## Adjusting biaxial strain in the (001) plane to reach a specified in-plane stress in AlIn4Sb3P2 (Imm2)

For AlIn4Sb3P2 (Imm2), the biaxial strain in the (001) plane is varied until the in-plane stress comes to -0.337 GPa, within 0.070 GPa. The calculations use PBEsol in VASP 6.6.1. Calculations are limited to -1, -0.5, +0.5 and +1 %.

The search begins at -1 %, which gives -0.741 GPa. Because more stretching needs more tensile stress, a value that is too low calls for a move toward +0.5 %. That run gives 0.352 GPa. The last two results, joined by a straight line, reach the target at about -0.45 %. At -0.5 %, the nearest available setting, the result is -0.365 GPa. This is within the tolerance, and the search ends after three runs.

The table lists every run above in the order of execution.

<table>
<tr><th>strain (%)</th><th>in-plane stress (GPa)</th></tr>
<tr><td>-1</td><td>-0.741</td></tr>
<tr><td>0.5</td><td>0.352</td></tr>
<tr><td>-0.5</td><td>-0.365</td></tr>
</table>